Calculations with PBE in GPAW 26.7.0 are used to find the strain along [0001] under uniaxial stress that brings the uniaxial stress of AlInSbN (P3m1) to 1.19 GPa, within 0.20 GPa. Calculations are available only at the following settings: -2, -1, +1 and +2 %.

A first run is made at -2 %. It gives -2.27 GPa.

It is known that more stretching needs more tensile stress. As the value is too low, the search moves to +1 % and obtains 1.10 GPa. The result meets the target of 1.19 GPa within the tolerance, so no further run is needed. The search took two runs.